Finding the pressure that gives Na6AsPO8 (P23) a chosen volume per atom

At which pressure does the volume per atom of Na6AsPO8 (P23) come to 12.859 Å³? The tolerance is 0.080 Å³. To answer this, I ran PET-OMat-S calculations in UPET 0.3.1. Results can be computed for 0, 2.5, 5 and 7.5 GPa, but not for any other setting.

I started at 0 GPa. This gives 13.960 Å³. So far the result is too high. Since pressure lowers the volume per atom, the next setting should be 5 GPa. The run with 5 GPa gives 12.824 Å³. The result matches 12.859 Å³ within the tolerance. So the search stops after two runs. Between the runs, an interpolation puts exactly 12.859 Å³ at about 4.85 GPa.